At which share of Sb replaced by P does the lattice parameter a of AlSb (zinc blende) come to 6.19 Å, within 0.04 Å? Calculations with r2SCAN in VASP 6.6.1 answer this. Results are available for 0, 25, 50, 75 and 100 %, and nowhere in between.

The first run, at 100 %, gives 5.47 Å. Starting from an end of the range produced a value that was too low, so all remaining candidates lie on one side. Next in line is 50 %, with a result of 5.82 Å. Moving the same way, only further, the next run is at 0 % and gives 6.18 Å. That result is close enough to 6.19 Å, and the search stops after three runs.